**The change in volume per atom across gold-doped crystals and the search for a target value**

Using PET-OMat-S in UPET, we calculate the change in volume per atom of 17 gold-doped crystals one by one until one reaches 1.6 % within 0.2 %. Previous calculations supply the distance to the site's neighbours for each candidate, listed here.

```
candidate   crystal structure                                                                defect  mean distance to neighbours (Å)
Ba6Ni5O15                 R32                                            Au-doped, cell of 26 atoms                            2.037
NiRuSi2                  P2_1     Au-doped, −2% biaxial strain in the (001) plane, cell of 32 atoms                            2.697
Fe7Ni                   Im-3m                                            Au-doped, cell of 32 atoms                            2.569
Co3NiSi8                 Cmmm                                            Au-doped, cell of 24 atoms                            2.510
SrPt2             cubic Laves                                            Au-doped, cell of 24 atoms                            2.814
LiAl                 I4_1/amd  Au-doped, −0.75% biaxial strain in the (001) plane, cell of 32 atoms                            2.726
Cu3Pt              Cu3Au type                                            Au-doped, cell of 32 atoms                            2.696
MgSe              zinc blende                                            Au-doped, cell of 54 atoms                            2.651
Co2NiRuSi8             P4/mmm                                            Au-doped, cell of 24 atoms                            2.546
Ni                        fcc                                            Au-doped, cell of 27 atoms                            2.555
Mg2ZnS3                 P-3m1                                            Au-doped, cell of 24 atoms                            2.661
TaIrSi                   Pnma                                            Au-doped, cell of 24 atoms                            2.502
PtBi2                    P31m                                            Au-doped, cell of 27 atoms                            2.971
CdSiAs2                 I-42d                                            Au-doped, cell of 40 atoms                            2.568
LaMg2Al3               P6/mmm                                            Au-doped, cell of 36 atoms                            2.773
Cs3K2AgSb2               R-3m                                            Au-doped, cell of 32 atoms                            2.707
LaCu4Pd                   R3m                                            Au-doped, cell of 24 atoms                            2.860
```

Earlier work on gold-doped crystals shows the change in volume per atom mostly falling as the distance to the site's neighbours rises, so candidates with a larger distance to the site's neighbours are expected to have a smaller change in volume per atom.

We begin with Au-doped Mg2ZnS3, which gives 2.5 %.

Since the value lies above the target, we choose a larger distance to the site's neighbours and calculate Au-doped LaMg2Al3 (2.773 Å), which gives −1.0 %.

A linear estimate from the last two results suggests a distance to the site's neighbours of about 2.690 Å. Among those left, Au-doped Cu3Pt is closest with 2.696 Å. Its result is 1.6 %.

That matches the target of 1.6 %, and the search stops after three runs.